Candidates among films with (11-20) faces for a required surface energy

The task is to find, among 14 films with (11-20) faces, one whose surface energy equals 1.06 J/m² within 0.09 J/m². Each candidate is calculated in turn with the unnamed code at the r2SCAN level. Values of the mean nearest-neighbour distance are available for all candidates from earlier calculations. They are set out in the following table.

\begin{tabular}{lrrr}
\hline
candidate & crystal structure & film & mean nearest-neighbour distance (Å) \\
\hline
Y2Sc2Si3(11-20) & P-6m2 & 9.4 Å & 2.6597 \\
TaNbC2(11-20) & P-6m2 & 3.7 Å & 2.0533 \\
Al4GaSb5(11-20) & R3m & 8.7 Å & 2.6528 \\
RuO3(11-20) & P6\_322 & 11.8 Å & 1.8198 \\
Zn2Cd3Te3S2(11-20) & R3m & 4.3 Å & 2.4972 \\
AlGaBAs3(11-20) & P3m1 & 5.8 Å & 2.2047 \\
CsCd4P3(11-20) & R-3m & 10.9 Å & 2.7059 \\
TiNbCN(11-20) & R3m & 6.1 Å & 2.0370 \\
ZrHfNbN3(11-20) & P3m1 & 7.9 Å & 2.1198 \\
TaSi2SnC2(11-20) & P3m1 & 9.3 Å & 2.0267 \\
TiWPC(11-20) & R3m & 6.3 Å & 2.1659 \\
NaCrSe2(11-20) & R-3m & 5.6 Å & 2.5871 \\
GaInSbAs(11-20) & R3m & 6.6 Å & 2.5731 \\
Y2ScAlO6(11-20) & P-6m2 & 3.5 Å & 1.9468 \\
\hline
\end{tabular}

Earlier results for films with (11-20) faces show that a larger mean nearest-neighbour distance mostly goes with a lower surface energy. This is used to guide the choice of candidates.

Starting with NaCrSe2(11-20), the result is 0.81 J/m². Since the result is too low, a smaller mean nearest-neighbour distance is required. The candidate Zn2Cd3Te3S2(11-20) (2.4972 Å) gives 0.19 J/m². With Zn2Cd3Te3S2(11-20), the distance to the target increases, so the mean nearest-neighbour distance cannot be the only relevant quantity. The search is carried on. As the value lies below the target, AlGaBAs3(11-20) is selected, having a smaller mean nearest-neighbour distance of 2.2047 Å. It gives 0.61 J/m². A straight line through the last two results puts the target at a mean nearest-neighbour distance of about 1.8913 Å. Of the candidates left, Y2ScAlO6(11-20) comes nearest, at 1.9468 Å. It gives 1.10 J/m². The crystal looked for is thus identified, its result matching the target of 1.06 J/m².